Among 11 sheets that contain boron, we looked for a band gap of 4.10 eV to within 0.20 eV, calculating one candidate at a time with rev-vdW-DF2 in VASP.

The table below lists the mean nearest-neighbour distance of each candidate, taken from earlier calculations.

\begin{tabular}{lrr}
\hline
candidate & form & mean nearest-neighbour distance (Å) \\
\hline
B2O3 & single layer & 1.37 \\
BN & turned 180°, B over a hollow & 1.45 \\
AlB5N6 & 2 layers & 1.49 \\
BAs & 5 layers & 1.96 \\
InB2N3 & 2 layers & 1.57 \\
B3P2N & single layer & 1.60 \\
BP & 4 layers & 1.85 \\
B2AsN & 2 layers & 1.60 \\
AlBCO & 5 layers & 1.71 \\
BSb & turned 180°, Sb over a hollow & 2.02 \\
B2TeC & turned 180°, B over B & 1.80 \\
\hline
\end{tabular}

We used a trend from earlier results for sheets that contain boron: those with a larger mean nearest-neighbour distance mostly have a smaller band gap.

The search began with B2AsN. Its band gap was 1.42 eV. The value was below the target. We moved to a smaller mean nearest-neighbour distance and took B2O3 (1.37 Å), which gave 5.32 eV. A linear estimate gave about 1.44 Å for the mean nearest-neighbour distance. The closest candidate left was BN, with 1.45 Å, and it came out at 4.11 eV. This was the crystal we were looking for, so the search ended after three runs.